### Al2GaAs2P (Cm): setting the lattice parameter b through the choice of share of As replaced by Sb

The aim was a lattice parameter b of 3.9581 Å for Al2GaAs2P (Cm), to within 0.0100 Å, by adjusting the share of As replaced by Sb. The calculations used PBEsol in the unnamed code. The available settings are limited to 0, 25, 50, 75 and 100 %, so the answer has to be taken from among these.

At 50 %, the calculation gives 4.0694 Å.
The value is above the target. Since one point does not indicate the direction, I tried 25 % next, which gave 4.0151 Å.
Since the previous step helped but did not suffice, 0 % was tried next and gave 3.9600 Å.
The result is within the tolerance, which ends the search after three runs.